The task: find the strain along [001] under uniaxial stress at which Cu3Au (Cu3Au type) has a minimum optical phonon frequency of 126 cm⁻¹, within 1 cm⁻¹. We use r2SCAN in VASP 6.6.1 for each run. The calculations can be done at 0, +1, +2 and +3 %. No other settings are available.

First run: at +3 %, we get 102 cm⁻¹. The first run sat at one end of the settings, and the value was too low. There is nowhere to go but the other way. So the next run uses +2 %, which gives 111 cm⁻¹. Draw a straight line through the last two results. It hits the target near +0.3 %. We run at 0 %, the closest setting we have, and get 126 cm⁻¹. Good, that is within the tolerance. No more runs are needed.